To locate the pressure that brings the minimum direct gap of GeBi2Te4 (R-3m) to 0.275 eV (tolerance 0.010 eV), we carried out a series of rev-vdW-DF2 calculations with Quantum ESPRESSO. Calculations are available only at the following settings: 0, 1.5, 3 and 4.5 GPa.

The search started at 0 GPa with a result of 0.507 eV. Since the initial calculation was performed at the extreme setting and already exceeded the target, the search could continue in one direction only. The setting 1.5 GPa was examined next and yielded 0.427 eV. From a linear estimate based on the last two runs, the target should be reached near 4.3 GPa. The run at 4.5 GPa, the nearest available setting, gives 0.280 eV. This agrees with the target of 0.275 eV within the tolerance, and the search ends after three runs.